Question: at which share of Zn replaced by Cd does the lattice parameter c of MgZn2O3 (P3m1) reach 8.676 Å, within 0.040 Å? Calculations with r2SCAN in the unnamed code are used to find out. We can set up runs at 0, 25, 50, 75 and 100 % and at no other setting.

First run at 25 %: 8.049 Å. With the value below target, the next run goes to 75 % to see the trend. It gives 8.456 Å.

The last step went the right way but not far enough. Further on, at 100 %, the value is 8.667 Å. This meets the target of 8.676 Å. Search ends.